At which pressure does the minimum direct gap of SeCO (R3m) reach 4.42 eV, within 0.04 eV? This section answers the question with rSCAN calculations in GPAW. The structures used here come from an earlier relaxation with HSE06+D3, not with the method of the present calculations. You may choose only among 0, 1, 2 and 4 GPa, since no other settings can be run.

We start at 0 GPa. This gives 4.67 eV. The first run was made at an extreme setting, and the result was above the target. This leaves settings on one side only. We therefore try 1 GPa next and obtain 4.40 eV.

This meets the tolerance, and the search finishes. An interpolation between the runs places the exact value of 4.42 eV near 0.93 GPa.